The task is to find, among 8 films with (001) faces, one with a minimum direct gap of 3.383 eV, within 0.100 eV. Candidates are calculated one by one with PBEsol in VASP. Below is the mean nearest-neighbour distance for each candidate, taken from earlier calculations.

```
candidate,crystal structure,film,mean nearest-neighbour distance (Å)
LiScTe4(001),P2_1/c,13.9 Å,2.802
BaTiAg2Se4(001),I222,8.4 Å,2.549
SrCaSi(001),Pnma,9.0 Å,3.008
CaMoO4(001),I4_1/a,11.3 Å,1.875
TeO2(001),P4_32_12,7.4 Å,1.899
SiO2(001),P4_12_12,7.0 Å,1.585
Pb3Te2Se(001),Immm,13.4 Å,3.010
Pb2P2S7(001),C2,7.3 Å,2.173
```

In films with (001) faces, the minimum direct gap is mostly smaller where the mean nearest-neighbour distance is larger. Earlier results show this, and we use it to choose. For BaTiAg2Se4(001), the first candidate, the calculation gives 1.212 eV. The last result is too low. So a crystal with a smaller mean nearest-neighbour distance is next: SiO2(001), with 1.585 Å. It gives 3.578 eV. The result is above the target. So the next pick is CaMoO4(001), with a larger mean nearest-neighbour distance of 1.875 Å. It gives 3.287 eV. This is the crystal that was sought.